Search of crystals of the NiAs type by lattice parameter a

Among 10 crystals of the NiAs type, which one has a lattice parameter a of 2.74 Å, within 0.06 Å? Calculations with PBEsol in CP2K 2026.2 check one candidate at a time.

Known values of the mean atomic mass for all candidates:

| candidate | mean atomic mass (u) |
|---|---|
| ZrTe | 109.41 |
| VN | 32.47 |
| MnBi | 131.96 |
| WN | 98.92 |
| SiGe | 50.36 |
| HfTe | 153.05 |
| FeS | 43.95 |
| RuSi | 64.58 |
| TiTe | 87.73 |
| PtSb | 158.42 |

Earlier results for crystals of the NiAs type help here. In these, the lattice parameter a is mostly larger when the mean atomic mass is higher. Start with RuSi. The result is 3.32 Å. This is too high, so we need a lower mean atomic mass. FeS has 43.95 u. Its result is 3.29 Å. The result is above the target. We pick a crystal with a lower mean atomic mass. This is VN, at 32.47 u. It gives 2.72 Å. So this is the crystal we wanted. It meets 2.74 Å.